I ask at which strain along [1-100] under uniaxial stress the density of WN2 (P-6m2) reaches 12.13 g/cm³, within 0.01 g/cm³, and answer it with optB88-vdW calculations in CP2K. For this question I am restricted to runs at -1, 0, +1 and +2 %.

Beginning with +2 %, I get 11.98 g/cm³. The value so far is too low. Since stretching a crystal usually lowers its density, I move to +1 %, which gives 12.05 g/cm³. On a straight line through the last two runs the target lies at about −0.1 %, so I go to 0 %, the nearest setting on offer. It gives 12.13 g/cm³. The result falls inside the tolerance, and I stop the search at this point.